Which of 12 crystals of space group Im-3m has a density of 14.07 g/cm³, within 0.20 g/cm³? Candidates were calculated one at a time using r2SCAN in VASP. The mean atomic mass of each candidate was already known and is listed below.

| candidate | mean atomic mass (u) |
|---|---|
| ZrV3Rh12 | 92 |
| K4MgNi3F12 | 29 |
| LaAl4Bi3O12 | 53 |
| NbV3Rh12 | 93 |
| V3Sb7 | 101 |
| Ga4NiIr3 | 114 |
| Ga4Co3Ir | 81 |
| Ga7Pd3 | 81 |
| Al7Pd3 | 51 |
| YAl4Ni3 | 47 |
| In7Pd3 | 112 |
| Mo3Sb7 | 114 |

The candidates were ordered using a trend found in earlier results for crystals of space group Im-3m: those with a higher mean atomic mass mostly had a higher density.

The first candidate was LaAl4Bi3O12, with a density of 8.30 g/cm³.

Too low. The next candidate, In7Pd3, had a higher mean atomic mass (112 u) and gave 8.66 g/cm³.

To bring the value up, a higher mean atomic mass was needed. Ga4NiIr3, at 114 u, was calculated and returned 14.00 g/cm³.

This crystal matched the requirement, and the search ended after three runs.